Finding the pressure at which Ba2ZnMoO6 (Fm-3m) has the required lattice parameter a

At which pressure does the lattice parameter a of Ba2ZnMoO6 (Fm-3m) reach 7.936 Å, within 0.010 Å? This is answered with PBE calculations in VASP 6.6.1. Calculations can be carried out only at the following settings: 0, 4, 8, 12 and 16 GPa.

The first run, at 0 GPa, gives 8.210 Å. It is known that pressure usually shortens the lattice parameters. With the current value too high, the search moves to 4 GPa, and the run returns 8.128 Å.

Next, a linear estimate through the last two runs gives about 13.4 GPa, so the run is made at 12 GPa, the nearest available. It gives 7.995 Å. Drawing a straight line through the last two results points to about 15.5 GPa. At 16 GPa, the nearest setting available, the result is 7.939 Å. Here the result falls within the tolerance, which concludes the search.